This section determines the biaxial strain in the (0001) plane at which Li2TaNbO6 (R3) attains a band gap of 3.45 eV, within 0.01 eV, using PBEsol calculations carried out in VASP 6.6.1. Calculations are available at -2, -1, 0, +1 and +2 % and at no other settings.

A first calculation is made at 0 % and returns 3.48 eV. Because one result cannot indicate the direction, and this one lies above the target, a second point at +2 % is calculated. It comes out at 3.42 eV.

A straight line through the last two runs reaches the target at about +1.0 %. The nearest available setting is +1 %, which gives 3.45 eV. The search ends here. At +1 % the value is 3.45 eV, close enough to 3.45 eV, and three runs were made in all.